For BN (zinc blende), we look for the biaxial strain in the (111) plane that brings the density to 3.24 g/cm³, allowing a tolerance of 0.01 g/cm³. Each run is a PBE calculation in SIESTA. We are restricted here to a fixed set of settings, namely -1.5, 0, +1.5 and +3 %.

We start with 0 % and obtain 3.42 g/cm³. The result is too high. Physics helps with the next choice here: stretching a crystal usually lowers its density. Following this, we move to +1.5 %, which gives 3.33 g/cm³. If we draw a straight line through the last two results, it meets the target near +3.0 %. We therefore run at +3 %, the closest available setting, and obtain 3.24 g/cm³. The value at +3 %, 3.24 g/cm³, lies within the tolerance, and we stop here after three runs.